Searching among crystals of space group P4/mbm that contain fluorine for a target band gap

Here the question was which of 8 crystals of space group P4/mbm that contain fluorine reaches a band gap of 4.05 eV, to within 0.20 eV. The candidates were done one after another with r2SCAN in VASP.

Previous calculations provide the volume per atom of all candidates, as follows:

```
candidate  volume per atom (Å³)
Cs3PtF5                    23.0
Cs3NiF5                    22.1
Cs3CuF5                    22.4
Cs3PdF5                    22.9
K3SiF7                     14.5
Tl3GeF7                    17.1
Tl3SiF7                    16.4
RbAlF4                     13.6
```

The choice is guided by earlier results for crystals of space group P4/mbm that contain fluorine: in those, a larger volume per atom mostly came with a smaller band gap.

Starting with Cs3CuF5, the calculated band gap is 2.36 eV. The result is below the target. I therefore moved to a crystal with a smaller volume per atom, namely Tl3GeF7 (17.1 Å³), which gives 3.94 eV. That is close enough to 4.05 eV, so the search stops with this crystal.